The goal here is to find the biaxial strain in the (0001) plane at which WMoN2 (P-3m1) has a Fermi velocity of 7.424 ×10⁵ m/s, within 0.020 ×10⁵ m/s. We answer this with PBEsol, using VASP. Keep in mind that the settings are fixed in advance. Only -2, -1, 0, +1 and +2 % can be used.

A first calculation at +2 % yields 7.246 ×10⁵ m/s. The first run used a setting at one end of the range, and its value came out too low. Only settings on one side remain, so the next run uses +1 %. It gives 7.385 ×10⁵ m/s. The last step went the right way but not far enough. The next run goes further, to 0 %, and gives 7.470 ×10⁵ m/s. No available setting meets the tolerance. The neighbouring settings 0 % and +1 % give results on either side of 7.424 ×10⁵ m/s, and of these +1 % comes closest with 7.385 ×10⁵ m/s. Interpolating linearly between them, the target would be reached at about +0.5 %.